Using PET-OMAD-S in UPET 0.3.1, runs on TiN (rock salt) are made at several values of share of Ti replaced by Hf until the Debye temperature comes to 590 K, within 20 K. Calculations could be carried out only at the following settings: 0, 25, 50, 75 and 100 %.

The initial run at 0 % returned 862 K. Because the first run was made at the extreme setting and its result was too high, the search can proceed in one direction only. The run at 25 % followed and gave 679 K.

The target was approached but not reached. The next run was therefore made further along, at 75 %, and it gave 533 K. A linear estimate from the last two results places the target near 55 %. The run at 50 %, the closest setting available, gave 600 K. The target is thus met within the tolerance, and the search concludes.